So, for VMoS4 (P-6m2): which biaxial strain in the (0001) plane brings its mean nearest-neighbour distance to 2.3674 Å, to within 0.0006 Å? We'll work it out with PBE+D3(BJ), using GPAW 26.7.0. The runs are limited to -0.5, 0, +0.5 and +1 %, with nothing in between.

Starting at 0 %, we get 2.3719 Å. So far the result is too high. The physics helps here: stretching a crystal usually moves its atoms apart. Following that, we pick −0.5 %, which comes out at 2.3678 Å. This is close enough to 2.3674 Å, within the tolerance, so the search is done after two runs.